Task: among 10 crystals that contain manganese, find one whose volume per atom is 31.3 Å³, within 0.9 Å³. The volume per atom comes from r2SCAN calculations in VASP, done one at a time.

The mean atomic mass is already known for every candidate:

```
candidate,mean atomic mass (u)
MnFe3 (C2/m),55.62
MgMnO2 (P2_1/m),27.81
MnTe (zinc blende),91.27
MnHO2 (P2_1/c),21.99
Mn2Ga (I4/mmm),59.87
MnAlCo2 (Heusler),49.95
BaMnO3 (P6_3/mmc),48.05
MnHgTe2 (Cm),127.68
TiMn2Ga5 (I4/mmm),63.29
Mn3ZnTe4 (P-43m),92.57
```

Previous results for crystals that contain manganese suggest a link: a higher mean atomic mass mostly comes with a larger volume per atom. The choice of candidates follows this. First comes MnFe3, with a volume per atom of 10.0 Å³. Since the value is too low, Mn3ZnTe4 is chosen next for its higher mean atomic mass, 92.57 u. It gives 31.4 Å³. This crystal is the one that was looked for, and the search ends after two runs.